Using Quantum ESPRESSO with PBEsol, we looked for the strain along [0001] under uniaxial stress at which AlGaInN3 (P3m1) attains a volume per atom of 12.46 Å³, accepting results within 0.02 Å³. Runs are available at -2.4, -1.2, 0, +1.2 and +2.4 % and at no other settings.

Our first calculation was done at 0 %. It yields 12.36 Å³. The value so far is too low. Since stretching a crystal usually gives it more volume, the next run moved to +1.2 %, which gave 12.45 Å³. This is within the tolerance of the target value, so the search ends here after two runs.